The biaxial strain in the (001) plane at which CsRbCl2 (P4/mmm) reaches a given volume per atom

To find the biaxial strain in the (001) plane at which CsRbCl2 (P4/mmm) has a volume per atom of 35.25 Å³ (within 0.09 Å³), calculations were run with PBE using VASP. Within this data set, results can only be looked up at -1, 0, +1 and +2 %.

The first run, at 0 %, gives 34.60 Å³.

The current value is too low, and stretching a crystal usually gives it more volume. The search therefore moves to +1 %, which gives 35.19 Å³.

The result is within the tolerance, so the search stops here.